### Co4AsC2Cl (P-6m2): volume per atom against pressure

Target: a volume per atom of 10.51 Å³ for Co4AsC2Cl (P-6m2), within 0.04 Å³. The pressure is varied in r2SCAN runs with GPAW. Settings are limited to 0, 2, 4 and 8 GPa.

The first run, at 8 GPa, gives 10.40 Å³. Because pressure lowers the volume per atom, a value that is too low points to 2 GPa as the next setting. It gives 10.70 Å³. A straight line through the last two runs reaches the target at about 5.8 GPa. The nearest available setting, 4 GPa, gives 10.60 Å³. The results for 4 GPa and 8 GPa lie on either side of the target 10.51 Å³, but neither is within tolerance. The closest is 4 GPa at 10.60 Å³. A straight line between the two results reaches the target at about 5.8 GPa.